We want to find the strain along a shortest lattice vector under uniaxial stress at which NaSbTeSe (single layer) has a mean nearest-neighbour distance of 2.7980 Å, give or take 0.0010 Å. To find it, we run SevenNet-l3i5 in SevenNet. The set of possible runs is limited to -2.4, -1.2, 0, +1.2 and +2.4 %.

At +2.4 %, the first calculation comes out at 2.8155 Å.
The value so far is too high. We know that stretching a crystal usually moves its atoms apart, so the next setting should lie on the side that corrects this. That points to +1.2 %, which gives 2.8087 Å.
A linear estimate from the last two points puts the target near -0.7 %. So we go to -1.2 %, the closest available setting, and get 2.7959 Å.
The runs at -1.2 % and +1.2 % lie on either side of the target. A setting in between, 0 %, gives 2.8019 Å.
Neither -1.2 % nor 0 % gives a result within the tolerance of the goal, even though 2.7980 Å lies between them and they are neighbours. The closer one is -1.2 %, which gives 2.7959 Å. Interpolating linearly between the two results, we would expect to reach the target at about -0.8 %.